For TiSiC2 (P3m1), the biaxial strain in the (0001) plane that brings the density to 3.570 g/cm³ within 0.007 g/cm³ was sought through calculations with PET-OMat-S in UPET 0.3.1. No settings other than -2, -1, 0, +1 and +2 % can be used in the calculations.

The calculation at 0 %, the first of the series, gave 3.495 g/cm³. Because stretching a crystal usually lowers its density, a value that is too low indicates on which side the next setting should lie. Accordingly, −1 % was tried, with a result of 3.531 g/cm³. By a linear estimate, the target is reached at about −2.1 %. The run at the nearest setting, −2 %, yielded 3.574 g/cm³. The value agrees with the target of 3.570 g/cm³ within the tolerance, and the search was therefore stopped after three runs.